## Target minimum optical phonon frequency of ZrO2 (P4_2/mnm): search over biaxial strain in the (001) plane

At which biaxial strain in the (001) plane does the minimum optical phonon frequency of ZrO2 (P4_2/mnm) reach 78.6 cm⁻¹, within 3.0 cm⁻¹? Calculations with PBEsol in Quantum ESPRESSO 7.5 answer this. Calculations can be run at -2.25, -1.5, -0.75 and 0 % only.

First run at -2.25 %: 55.9 cm⁻¹. Because the first run, at the end of the range, already came out too low, the search moves to the remaining side and continues with -0.75 %: 97.5 cm⁻¹. Taking the last two runs as a straight line, the target falls at about -1.43 %. The closest setting available, -1.5 %, yields 79.8 cm⁻¹. The result is within the tolerance, and the search stops.